At which strain along [001] under uniaxial stress does the transverse strain of Ga2HgSe4 (I-4) reach -0.53 %, within 0.07 %? We answer this with a series of CHGNet 0.3.0+D3(BJ) calculations in the chgnet package. Runs were possible at -1.5, -0.75, +0.75 and +1.5 % and at no other settings, which limits the question to these points.

Starting at +1.5 %, the calculation returns -0.67 %.

The value so far was too low. Because a crystal that is stretched in one direction usually shrinks across it, the next run used -0.75 %, which gave 0.33 %.

Because the target lies between the results for -0.75 % and +1.5 %, we place the next run at +0.75 %, which gives -0.34 %.

Between +0.75 % and +1.5 %, two neighbouring settings, the result crosses -0.53 %, but neither value is close enough to count. The best available is +1.5 %, which gives -0.67 %. Interpolating linearly between the two suggests that the target would be met at about +1.18 %.